# Tuning GeSe2 (Fdd2) to a chosen mean nearest-neighbour distance by varying the share of Se replaced by S

We want to find the share of Se replaced by S that brings the mean nearest-neighbour distance of GeSe2 (Fdd2) to 2.2506 Å, give or take 0.0070 Å, using PBE in VASP. Runs can be done at 0, 25, 50, 83.3 and 100 %, but not at any setting in between or beyond.

Our starting point is 83.3 %, which gives 2.2649 Å. Since the result is too high and the direction is not yet known, we make a second run at 50 %. The result is 2.2995 Å. A straight line through the last two runs reaches the target at about 97 %. The nearest available setting is 100 %, which gives 2.2475 Å. That falls close enough to 2.2506 Å, and the search is done.